### The effective electron mass across crystals that contain aluminium and the search for a target value

We have 12 crystals that contain aluminium. We want one with an effective electron mass of 0.329 mₑ, give or take 0.010 mₑ. Each candidate is calculated in turn with mBJ in VASP. The geometries come from an earlier relaxation with PBEsol.

The following table lists the band gap of the candidates. All values come from earlier calculations.

| candidate | structure | band gap (eV) |
|---|---|---|
| AlGa2BN4 | Pm | 3.98 |
| Al3GaSb4 | P3m1 | 1.05 |
| Al5GaSb5As | Pm | 1.07 |
| AlGaInAs3 | P3m1 | 1.05 |
| YScAl2N4 | P2/m | 1.60 |
| Al2BAsP2 | I-4m2 | 1.39 |
| Al2GaSb3 | Imm2 | 1.36 |
| AlInCu2O4 | P2/m | 1.32 |
| Al2GaInSb2As2 | Pm | 0.76 |
| AlGaInSb3 | P3m1 | 0.51 |
| AlGaInP3 | P3m1 | 2.00 |
| GaAl3N4 | P3m1 | 4.39 |

Earlier results for crystals that contain aluminium show a trend. Those with a larger band gap mostly have a larger effective electron mass. We use this to guide the choice.

We calculate Al2GaInSb2As2 first. Its effective electron mass is 0.134 mₑ. Too low. The next choice is AlGaInP3, whose band gap is larger, at 2.00 eV. Its result is 0.203 mₑ. Linear estimate from the last two results: band gap about 4.26 eV. Closest remaining candidate GaAl3N4 (4.39 eV) gives 0.323 mₑ. That crystal meets the target of 0.329 mₑ. The search ends after three runs.